### Selecting from crystals that contain iron by net spin moment per atom

Among 10 crystals that contain iron, we seek one with a net spin moment per atom of 1.13 μB (within 0.04 μB). Candidates are calculated singly, with r2SCAN in the unnamed code, until one meets this. The crystal structures had been relaxed beforehand with another method, PBE. For each candidate, the density of states near the Fermi level is already known from previous calculations. These values are collected below.

```
candidate  structure  DOS within 0.2 eV of the Fermi level (states/eV per atom)
FePt          P4/mmm                                                        0.6
FeCuSO          P3m1                                                        0.5
CrFeAs         P-62m                                                        0.9
Mn5FeSn2        Amm2                                                        0.8
Mn3Fe3Sn2      P-6m2                                                        0.8
FeO         P4_2/mmc                                                        0.5
Cr2FeAuO4       C2/m                                                        0.1
VFeB2           Amm2                                                        0.5
Fe2CoNi           Cm                                                        0.7
FeCoNiPd        P4mm                                                        0.8
```

Since earlier results for crystals that contain iron show the net spin moment per atom mostly to be larger when the density of states near the Fermi level is higher, the candidates are chosen with this in mind.

Starting with Mn3Fe3Sn2, we obtain a net spin moment per atom of 2.10 μB.

That is too high, so the next candidate is a crystal with a lower density of states near the Fermi level: FeCuSO, whose density of states near the Fermi level is 0.5 states/eV per atom. It gives 1.12 μB.

This is the crystal that was sought, so the search stops after two runs.